Among 8 films that contain selenium, we looked for a crystal with an ionisation energy of 4.693 eV, within 0.070 eV. Each candidate was calculated separately with LAK in VASP. All structures used here had first been relaxed with PBE.

The band gap of each candidate was already known from earlier calculations and is listed below.

| candidate | crystal structure | film | band gap (eV) |
|---|---|---|---|
| SnPbTeSe(11-20) | R3m | 6.7 Å | 0.55 |
| CdSe(110) | zinc blende | 13.2 Å | 1.71 |
| Lu2SeO2(0001) | – | 12 Å, Se at the surface | 1.52 |
| MgCdSeS(11-20) | R3m | 8.4 Å | 2.83 |
| GeSe2(110) | I-42d | 15.0 Å | 1.87 |
| LaSbSe2O(100) | P4/nmm | 8.1 Å | 1.14 |
| Pb6SeS5(10-10) | P-3m1 | 3.7 Å | 1.22 |
| Zn3Cd2TeSe4(100) | Imm2 | 6.3 Å | 1.96 |

We used a trend seen in earlier results for films that contain selenium: a larger band gap mostly went with a higher ionisation energy.

The calculation for the first candidate, CdSe(110), gave 6.092 eV. That was too high, so a crystal with a smaller band gap came next: SnPbTeSe(11-20), whose band gap was 0.55 eV. It gave 4.476 eV. The value fell short of the target, so the search turned to a crystal with a larger band gap, Pb6SeS5(10-10) at 1.22 eV. The result was 4.673 eV. This was the crystal in question, found after three runs.